We looked for the strain along [100] under uniaxial stress at which ZrTa3C4 (C2/m) has a uniaxial stress of 7.81 GPa, to within 0.80 GPa, using r2SCAN in VASP. Runs were only possible at -1.6, -0.8, +0.8 and +1.6 %.

At -0.8 %, the first calculation gave -3.77 GPa.

Because more stretching needs more tensile stress and the last result was too low, the next setting followed directly: +1.6 %. Its run gave 7.45 GPa.

It lay within the tolerance, and the search stopped there.